At which strain along [1-100] under uniaxial stress does the basal-plane lattice thermal conductivity at 300 K of MoS2 (P6_3/mmc) reach 101.87 W/(m K), within 0.40 W/(m K)? Calculations with r2SCAN+D3(BJ) in VASP answer this. The available settings are limited to -3, -2, -1 and 0 %.

Starting at −1 % gives a value of 100.26 W/(m K). Too low, but the direction is not yet known, so the next run is at −2 %. It gives 102.13 W/(m K). The value is close enough to the target, so no further run is needed. The search took two runs. The runs, interpolated, put exactly 101.87 W/(m K) at about −1.86 %.